# Search for a target mean nearest-neighbour distance among crystals of space group R32 that contain oxygen

The aim is to find, among 12 crystals of space group R32 that contain oxygen, a crystal whose mean nearest-neighbour distance equals 2.0740 Å to within 0.0100 Å. Candidates are evaluated successively by MACE-MPA-0 calculations with MACE. The candidates and their known mean atomic mass are listed as follows.

```
candidate   mean atomic mass (u)
Mg2CdCu3O6                    37
HfCdO3                        68
CaSc2NbO6                     32
LuGaO3                        59
LaIn2BiO6                     67
SrLu2SnO6                     65
CsLiNb2O6                     42
LuYO3                         62
LiCuPt2O6                     56
KLiBi2O6                      56
BaSc2SnO6                     44
MgNbAl2O6                     27
```

Within crystals of space group R32 that contain oxygen, a higher mean atomic mass has mostly been found together with a larger mean nearest-neighbour distance in previous results, and this observation informs which candidate is examined next.

For the first candidate, LaIn2BiO6, the calculation yields 2.2046 Å. With the result too high, LiCuPt2O6 is selected for its lower mean atomic mass (56 u). Its calculated value is 1.8994 Å. A linear estimate from the two most recent results suggests a mean atomic mass of approximately 62 u. The nearest remaining candidate is LuYO3, with 62 u, which yields 2.2174 Å. Drawing a straight line through the last two points, the target corresponds to a mean atomic mass near 59 u. Of those left, LuGaO3 is closest at 59 u, and its result is 2.0668 Å. Its result meets the target of 2.0740 Å, so this is the crystal that was looked for.